The question taken up next concerns Na6IBrO2 (P4/mmm): which biaxial strain in the (100) plane gives it a mean nearest-neighbour distance of 2.542 Å, to within 0.001 Å? It is settled by calculations with MACE-MPA-0 in MACE. Calculations are available at -0.5, 0, +0.5 and +1 % and at no other settings.

At 0 %, the starting point, the result is 2.549 Å.

With the current result too high, the next step follows from the fact that stretching a crystal usually moves its atoms apart. That step is −0.5 %, and its value is 2.542 Å.

The target of 2.542 Å is thereby met within the tolerance, after two runs in all.